### Selecting among crystals that contain carbon a crystal with a prescribed Young's modulus

Among 10 crystals that contain carbon, one is sought whose Young's modulus equals 577.9 GPa within 20.0 GPa. The candidates are calculated one after the other with PBEsol in the unnamed plane-wave code. For each candidate, the volume per atom has already been calculated. The values are as follows.

| candidate | structure | volume per atom (Å³) |
|---|---|---|
| Si7C | Pm | 17.15 |
| RbCOF3 | P2_1/c | 15.80 |
| Ti2CO | R-3m | 9.77 |
| Mn2FeP6C6 | P-31m | 16.56 |
| VWC2 | Pmm2 | 9.68 |
| TiTaC2 | P4/mmm | 10.46 |
| Hf3AlC | Cmcm | 16.97 |
| NbSiC2 | R3m | 12.14 |
| LiCSN | R3m | 20.36 |
| Nb2Mo2CN3 | P3m1 | 10.31 |

The choice is guided by earlier results for crystals that contain carbon: where the volume per atom is larger, the Young's modulus mostly takes a smaller value.

The search begins with LiCSN. Its Young's modulus is calculated to be 13.5 GPa. As the value falls short of the target, the next candidate should have a smaller volume per atom. This is Nb2Mo2CN3, at 10.31 Å³, which gives 577.2 GPa. The search is thus complete: this crystal meets the requirement within the tolerance.